At which biaxial strain in the (001) plane does RuSi (P2_13) attain a density of 8.273 g/cm³ (tolerance 0.010 g/cm³)? This is addressed with LDA calculations performed in SIESTA 5.4.2. Calculations are available only at the following settings: -1.5, -0.75, 0, +0.75 and +1.5 %.

At 0 %, the initial calculation yields 8.392 g/cm³. The current value is too high. Since stretching a crystal usually lowers its density, the next run uses +1.5 % and gives 8.270 g/cm³.

This agrees with the target within the tolerance. The search ends after two runs. By interpolation, the setting for a value of exactly 8.273 g/cm³ is approximately +1.463 %.